The aim is to find the biaxial strain in the (001) plane at which the density of ZrTi3Si3Ge (Pm) reaches 5.03 g/cm³, within 0.01 g/cm³. Calculations with PET-OMat-S in UPET 0.3.1 are used to answer this. Calculations are available only at -1.6, -0.8, 0, +0.8 and +1.6 %, so the question can be answered only for these settings.

The first run, at 0 %, gives 5.08 g/cm³. Given that stretching a crystal usually lowers its density, and that the present value is too high, the setting +1.6 % follows. Its result is 4.99 g/cm³. From a straight line through the latest two points, the target is expected at about +0.89 %. The next run therefore uses +0.8 %, the closest available setting, and yields 5.03 g/cm³. The result is close enough to the target value of 5.03 g/cm³, so the search ends after three runs.

All calculations made in the course of the search appear in the following table, in chronological order.

| strain (%) | density (g/cm³) |
|---|---|
| 0 | 5.08 |
| 1.6 | 4.99 |
| 0.8 | 5.03 |